# Target band gap within crystals of four elements

This search goes through 10 crystals of four elements, one at a time, until one shows a band gap of 1.85 eV within 0.10 eV. Method: PBE in GPAW 26.7.0. The table gives the mean atomic mass of each candidate, known in advance.

| candidate | mean atomic mass (u) |
|---|---|
| K4AgAuAs2 (C2/m) | 76.4 |
| MgMn6Al3As3 (P-6m2) | 50.7 |
| Ba3Ti2SnO9 (P4/mmm) | 51.4 |
| Sc2AsPO8 (I-4m2) | 27.0 |
| TaNbAs2O10 (P4mm) | 41.7 |
| Au2PbSbP (Amm2) | 150.8 |
| TiSi2SnO8 (Imm2) | 29.2 |
| Hf2SiSnO8 (P2) | 52.6 |
| In4Au6SnBi (C2/m) | 164.1 |
| LaCoSeO2 (Pmm2) | 61.8 |

The choice follows earlier results for crystals of four elements: those with a higher mean atomic mass mostly have a smaller band gap.

Starting with Sc2AsPO8: 3.93 eV. That is too high, so the next candidate should have a higher mean atomic mass: K4AgAuAs2, with 76.4 u, which gives 1.11 eV. The last two results give a linear estimate of about 63.4 u for the mean atomic mass. Among the remaining crystals LaCoSeO2 is closest, at 61.8 u. It gives 0.00 eV. Contrary to the rule of thumb, LaCoSeO2 moved away from the target, so the mean atomic mass is not all that matters. The search continues. To raise the result, the next crystal has a lower mean atomic mass: TiSi2SnO8, at 29.2 u. Its calculation gives 1.84 eV. That matches the target of 1.85 eV within the tolerance. Search done after four runs.